We have 13 crystals of space group Imm2. We want one with a maximum zone-centre phonon frequency without LO shift of 241 cm⁻¹, give or take 10 cm⁻¹. Each candidate is calculated separately with LDA in CP2K 2026.2.

From earlier calculations, we already know the bulk modulus of each candidate. Here they are.

| candidate | bulk modulus (GPa) |
|---|---|
| ZnHg2Te3 | 48.9 |
| Cd2HgTe2S | 50.6 |
| Ga2InSbAs2 | 61.3 |
| Si5Ge | 93.2 |
| Al3P2N | 111.5 |
| Zn3Hg2SeS4 | 74.8 |
| In3AsP2 | 66.9 |
| Al3Sb2As | 61.5 |
| Si3GeSn2 | 71.1 |
| AlGa2SbAs2 | 66.6 |
| In3Sb2P | 52.9 |
| Cd4HgS5 | 64.5 |
| Al3AsP2 | 83.8 |

Earlier results for crystals of space group Imm2 show a trend. Those with a higher bulk modulus mostly have a higher maximum zone-centre phonon frequency without LO shift. We use this to guide the choice.

1. Take In3AsP2 first. It gives 332 cm⁻¹.
2. The result is too high, so the next bulk modulus should be lower. In3Sb2P has 52.9 GPa. It gives 311 cm⁻¹.
3. Too high. We move to ZnHg2Te3, whose bulk modulus is lower at 48.9 GPa. That gives 183 cm⁻¹.
4. The last two results define a straight line. That line reaches the target near a bulk modulus of 50.7 GPa. So we take Cd2HgTe2S, at 50.6 GPa, and get 245 cm⁻¹.

This is close enough to 241 cm⁻¹. So this crystal is the one we wanted.